# A crystal with a set entropy at 298 K, chosen from crystals that contain antimony

Among 8 crystals that contain antimony, the aim is to find a crystal with an entropy at 298 K of 30.6 J/(K·mol of atoms), within 0.5 J/(K·mol of atoms). The calculations use PET-OMAD-S in UPET 0.3.1 and treat one candidate at a time.

For each candidate, the mean nearest-neighbour distance is already known from earlier calculations and is given below.

```
candidate      structure  mean nearest-neighbour distance (Å)
TiRhSb      half-Heusler                                 2.63
GaAlSb2             P3m1                                 2.65
NbV3Fe4Sb4         P-43m                                 2.49
AlIn2Sb3           I-4m2                                 2.75
Ba2SbCl             R-3m                                 3.37
PbSb2O6            P-31m                                 2.07
MgPtSb      half-Heusler                                 2.72
ScNiSb      half-Heusler                                 2.61
```

The search is guided by earlier results for crystals that contain antimony, in which those with a larger mean nearest-neighbour distance mostly also have a higher entropy at 298 K.

Starting with TiRhSb, the calculation gives 31.3 J/(K·mol of atoms). The result is too high. Turning to a smaller mean nearest-neighbour distance, the next candidate is ScNiSb (2.61 Å), which gives 30.8 J/(K·mol of atoms). This matches the target of 30.6 J/(K·mol of atoms), so the search stops with this crystal.